Runs with PBEsol in VASP are to find the biaxial strain in the (001) plane at which the in-plane stress of LaIrSi3 (I4mm) is -2.56 GPa, within 0.50 GPa. Settings other than -2, -1, +1 and +2 % cannot be run.

Beginning at +1 %: 2.23 GPa. Value too high. Because more stretching needs more tensile stress, the search moves to -1 %. Result: -2.38 GPa. This lies within tolerance. No further runs are needed.